Among 9 films that contain indium, the one with a surface energy of 0.71 J/m², within 0.02 J/m², was sought by calculating one candidate after another with CHGNet 0.3.0 in the chgnet package. Known from earlier work, the mean nearest-neighbour distance of each candidate appears in the table below.

```
candidate	crystal structure	film	mean nearest-neighbour distance (Å)
K2InTl(110)	F-43m	8.7 Å	3.3548
Al2In2P3N(11-20)	P3m1	7.7 Å	2.2846
Al2InSb3(11-20)	P3m1	6.7 Å	2.6721
AlGaIn2N4(11-20)	P3m1	8.4 Å	1.9513
InN(110)	zinc blende	7.1 Å	2.1236
In2O3(100)	C2/m	11.6 Å	2.1119
MnInNi2(110)	Heusler	4.2 Å	2.4520
AlInP2(11-20)	R3m	6.0 Å	2.3936
CuInS2(110)	I-42d	7.9 Å	2.3100
```

For films that contain indium, previous results indicate that the surface energy is mostly lower when the mean nearest-neighbour distance is larger, and the search made use of this. Al2In2P3N(11-20) is taken first, and its surface energy comes to 0.37 J/m². To raise the value, the search moves to a smaller mean nearest-neighbour distance and takes AlGaIn2N4(11-20) (1.9513 Å), which gives 0.72 J/m². This is the crystal that was sought, and the search ends here.